Al5GaP6 (Cm): choosing the biaxial strain in the (100) plane to reach a given band gap

Calculations with GPAW at the PBE0@PBE level were used to find the biaxial strain in the (100) plane for which the band gap of Al5GaP6 (Cm) lies within 0.02 eV of 2.66 eV. All structures had first been relaxed using PBEsol. I could run the calculations only at the following settings: 0, +1, +2 and +3 %.

At 0 %, the first calculation yielded 2.88 eV.

Since the first result, taken at the outermost setting, was too high, only one direction was left to explore. The next run used +2 % and returned 2.66 eV. Since this value lies within the tolerance, no further runs were needed, and the search took two runs in total.